To find which of 8 crystals that contain silicon has a band gap of 3.789 eV within 0.100 eV, candidates are calculated singly with LDA in Quantum ESPRESSO 7.5.

For each candidate, the mean nearest-neighbour distance is known from earlier calculations:

| candidate | mean nearest-neighbour distance (Å) |
|---|---|
| Si2GeN4 (Pm) | 1.74 |
| Ge2SiN4 (Pm) | 1.77 |
| ZrSiGeSnO8 (I-4m2) | 1.75 |
| ZrVSi2 (Pmn2_1) | 2.47 |
| SiGeO4 (Pmn2_1) | 1.80 |
| SiC (NiAs type) | 2.01 |
| HfTaSi2 (Pmmm) | 2.62 |
| HfTaSi4 (Pmma) | 2.52 |

Earlier data on crystals that contain silicon show that the band gap is mostly smaller where the mean nearest-neighbour distance is larger. This holds for crystals that contain silicon and directs the search.

1. The search starts with ZrVSi2, which gives 0.000 eV.
2. This is too low, so a crystal with a smaller mean nearest-neighbour distance is next: ZrSiGeSnO8, at 1.75 Å. It gives 3.107 eV.
3. The result falls short of the target. Si2GeN4, whose mean nearest-neighbour distance is smaller at 1.74 Å, follows and gives 3.813 eV.

This crystal meets the target of 3.789 eV, so the search stops here.